PBE calculations in Quantum ESPRESSO 7.5 are used to find, among 12 films that contain cobalt, one with a density of states near the Fermi level of 0.18 states/eV per atom. A result within 0.03 states/eV per atom counts as a match. Candidates are calculated one by one.

Earlier calculations provide these values of the mean nearest-neighbour distance:

\begin{tabular}{lrrr}
\hline
candidate & crystal structure & film & mean nearest-neighbour distance (Å) \\
\hline
AlCo2Ru2(001) & – & 7 Å, Co at the surface & 2.534 \\
CoSi2(110) & fluorite & 7.6 Å & 2.309 \\
CoPd(11-20) & R-3m & 5.4 Å & 2.467 \\
MnCoB2(100) & Pmn2\_1 & 6.0 Å & 1.926 \\
CoNi2Si6(001) & Immm & 17.1 Å & 2.316 \\
CoTe2(010) & Pnnm & 9.4 Å & 2.524 \\
Ti2CoNiSi2(100) & Pmn2\_1 & 5.5 Å & 2.377 \\
CdCo2Si(110) & P4/mmm & 7.9 Å & 2.421 \\
BaCoNiAs2(100) & I-4m2 & 6.1 Å & 2.493 \\
CoRh(11-20) & R-3m & 5.3 Å & 2.482 \\
Co2NiSi6(100) & I4/mmm & 5.7 Å & 2.304 \\
CoRu3(10-10) & – & 9 Å, Co at the surface & 2.580 \\
\hline
\end{tabular}

The choice is guided by earlier results for films that contain cobalt. In these, a larger mean nearest-neighbour distance mostly comes with a higher density of states near the Fermi level.

The first candidate is BaCoNiAs2(100). Its density of states near the Fermi level comes out at 0.55 states/eV per atom. The result is above the target. The next candidate should have a smaller mean nearest-neighbour distance. CoNi2Si6(001), at 2.316 Å, gives 0.18 states/eV per atom. The search ends with this crystal, after two runs. Its result is within the tolerance.